Which of the crystals that contain lead has the wanted formation energy

This search goes through 11 crystals that contain lead to find a formation energy of -2.45 eV/atom, within 0.10 eV/atom. We calculate the formation energy with MACE-MPA-0 in MACE 0.3.16 for one crystal at a time.

Earlier calculations give the volume per atom of each candidate, as the following table lists.

```
candidate    structure  volume per atom (Å³)
TiPbS4            Cmmm                 23.32
InPbBiTe4        I-4m2                 36.20
Ni3PtPb4           R3m                 19.88
Ge9Pb              R3m                 24.99
TiNbPb2O6         P4mm                 13.81
BaTiSnPbO6          Pm                 13.87
CaZrTiPbO6       F-43m                 13.36
Ba2SrPb3O9        Cmmm                 16.22
CaPb3       Cu3Au type                 30.34
Si2Ge2PbC         Imm2                 21.69
SrHfTiPbO6         I-4                 13.24
```

Earlier results for crystals that contain lead show that those with a larger volume per atom mostly have a higher formation energy, and this guides the choice of the next candidate.

Starting with Si2Ge2PbC, we find a formation energy of 0.41 eV/atom.

A smaller volume per atom should bring the value down, so we try CaZrTiPbO6 (13.36 Å³) and find -2.86 eV/atom.

A linear estimate from the last two results points to a volume per atom near 14.40 Å³. The closest remaining candidate is BaTiSnPbO6 (13.87 Å³), which yields -2.39 eV/atom.

With this result, the search has found the crystal it needs.